At which strain along [001] under uniaxial stress does the density of ZrTiO4 (I-4m2) come to 4.276 g/cm³, within 0.004 g/cm³? We determine this with CHGNet 0.3.0 in the chgnet package. Calculations are possible at -3, -1.5, 0, +1.5 and +3 % and at no intermediate or further settings.

The search begins at 0 %, where the result is 4.231 g/cm³. The current result is too low. It is known that stretching a crystal usually lowers its density. The search accordingly steps to -1.5 %, where the value becomes 4.255 g/cm³. Drawing a straight line through the last two results, we expect the target at about -2.8 %. The nearest setting, -3 %, yields 4.277 g/cm³. The value falls within the tolerance, and the search concludes here.

The runs described so far appear in the following table in the order of their completion.

```
strain (%)	density (g/cm³)
0	4.231
-1.5	4.255
-3	4.277
```